Which of 11 crystals that contain platinum has a band gap of 0.65 eV, within 0.06 eV? The band gap is calculated with HSE06 in VASP 6.6.1, one candidate at a time. These values rest on structures relaxed earlier with r2SCAN+D3(BJ).

For every candidate the mean atomic mass is known in advance. It is given in the table below.

```
candidate,structure,mean atomic mass (u)
Pt2TeSeS2,P3m1,110
PtTe2,CdI2 type,150
HfPt3Te4Se4,P3m1,133
Pt4Te5S3,P3m1,126
PtSnS4,P2/m,74
ZrPtSe2S2,P3m1,85
TiPtS4,P2/m,62
PtSnTe2S2,P2/m,106
PtSe2,CdI2 type,118
ZrPtSe4,P2/m,100
PtSn2Se5S,Cm,95
```

For crystals that contain platinum, earlier results suggest that mean atomic mass and band gap move in opposite directions: a higher mean atomic mass usually means a smaller band gap. This is how the candidates are chosen.

1. We start with Pt2TeSeS2. Its band gap comes out as 0.00 eV.
2. Below the target. Next is ZrPtSe2S2, with a mean atomic mass of 85 u, which is lower. The calculation gives 0.78 eV.
3. From the last two results, a straight line meets the target at a mean atomic mass of roughly 89 u. Among those left, PtSn2Se5S is nearest with 95 u, and its result is 1.61 eV.
4. Contrary to the rule of thumb, PtSn2Se5S lands further from the target. The mean atomic mass is clearly not all that counts. We continue. Since the value lies above the target, we take PtSnTe2S2, whose mean atomic mass is higher at 106 u. Its result is 0.67 eV.

After four runs, PtSnTe2S2 meets the target of 0.65 eV with 0.67 eV.